Search over 11 crystals that contain ruthenium for a mean nearest-neighbour distance of 2.5345 Å, within 0.0200 Å. Method: r2SCAN+rVV10. Program: the unnamed code. One candidate per run. The mean atomic mass of each candidate is already known:

```
candidate    structure  mean atomic mass (u)
Ni3RuSi8          C2/m                  41.8
PtRu3       Cu3Au type                 124.6
Al5Ru           I4/mcm                  39.3
PtRu5            P-6m2                 116.7
Al3NiRhRu         P4mm                  57.3
Al3NiCuRu         Cmcm                  50.7
TaCo2Ru         P4/mmm                 100.0
RuSi             P2_13                  64.6
TaRuN           P4/nmm                  98.7
Co2PtRuSi8        Pmmm                  53.2
KLaRu2O6          Amm2                  47.6
```

Earlier results for crystals that contain ruthenium show that a higher mean atomic mass mostly goes with a larger mean nearest-neighbour distance. This guides the choice. Starting with Ni3RuSi8 gives a mean nearest-neighbour distance of 2.3310 Å. That is too low. So the next candidate has a higher mean atomic mass: Al3NiRhRu, with 57.3 u. It gives 2.5254 Å. That matches 2.5345 Å. Search done after two runs.